# Which of the crystals that contain indium has the wanted bulk modulus

Which of 12 crystals that contain indium has a bulk modulus of 150.0 GPa, within 5.0 GPa? The bulk modulus is calculated for one candidate at a time with SevenNet-l3i5 in SevenNet. Each candidate's formation energy is known from earlier calculations. The values are:

| candidate | formation energy (eV/atom) |
|---|---|
| YGa2InO6 (R3) | -2.1399 |
| GaInSbP (R3m) | -0.1114 |
| AlGaIn2O4 (P-3m1) | -1.7196 |
| Al3InSb2As2 (Pmm2) | -0.2628 |
| YSc4AlIn2N8 (Pm) | -1.1964 |
| Ga3In4As7 (R3m) | -0.2609 |
| TiIn2Co5N2 (I4/mmm) | -0.2253 |
| InAg2BS4 (I-4) | -0.3326 |
| AlIn2P2N (Imm2) | -0.2431 |
| GaIn2Sb3 (P3m1) | -0.1114 |
| Al2InSb2As (P3m1) | -0.2182 |
| La2ScInO6 (C2/m) | -3.0037 |

Earlier results for crystals that contain indium show that those with a higher formation energy mostly have a lower bulk modulus. This rule guides the choice of the next candidate.

The first candidate is Al2InSb2As. Its bulk modulus comes out as 49.5 GPa.

To raise the result, we choose a lower formation energy. The candidate AlGaIn2O4 (-1.7196 eV/atom) gives 112.6 GPa.

The result is below the target. The next choice is a crystal with a lower formation energy: YGa2InO6, at -2.1399 eV/atom. It gives 165.5 GPa.

No crystal was found. To see why the search stops, compare two facts. First, the results so far and the search rule require a formation energy between -2.1399 eV/atom and -1.7196 eV/atom. Second, none of the candidates not yet tried lies in that range. The result nearest to the range was 165.5 GPa, for YGa2InO6.